My aim is a crystal among 13 crystals of space group P-6m2 with a mean nearest-neighbour distance of 1.84 Å, give or take 0.05 Å. I run PET-MAD-S 1.6 calculations in UPET 0.3.1 for one candidate after another. Here is the mean atomic mass of every candidate, known in advance.

```
candidate	mean atomic mass (u)
Sc2AgGeN4	40.8
TaNb6P7	68.2
Rb4PBr	75.5
MgSiN2	20.1
HfTaC2	95.9
La2Be3Sb4	88.0
ScAlN2	25.0
Ta2NbC3	81.8
BaLu2Ta	167.1
TaNbRuC	96.7
TiNb3N4	47.8
Zr2WMoN4	64.8
In2Bi3Sb	163.1
```

Earlier results for crystals of space group P-6m2 indicate that the mean nearest-neighbour distance tends to be larger when the mean atomic mass is higher, so I chose candidates with this in mind.

The first calculation, for Ta2NbC3, gives 2.13 Å. The value is above the target. I therefore chose Zr2WMoN4, with its lower mean atomic mass of 64.8 u, and got 2.10 Å. Since the result is too high, I moved to Sc2AgGeN4, whose mean atomic mass is lower at 40.8 u. The result is 2.04 Å. Above target, so the next candidate is ScAlN2, with a lower mean atomic mass of 25.0 u. It gives 2.04 Å. Above target, so the next candidate is MgSiN2, with a lower mean atomic mass of 20.1 u. It gives 1.85 Å. That result, 1.85 Å for MgSiN2, is close enough to 1.84 Å, and the search ends here after five runs.